**Finding the share of Lu replaced by Sc that sets the lattice parameter c of Lu2AlGaO6 (R3)**

For Lu2AlGaO6 (R3) we seek the share of Lu replaced by Sc that brings its lattice parameter c to 13.32 Å, allowing a tolerance of 0.01 Å. The calculations are run with r2SCAN in the unnamed plane-wave code. The settings at which a run can be made are 0, 25, 50, 75 and 100 %, and none besides.

The first run, at 75 %, gives 13.46 Å.
The value is above the target. One run alone does not show the direction to move in, so we try 25 % next and obtain 13.32 Å.
This is within the tolerance, so the search stops here.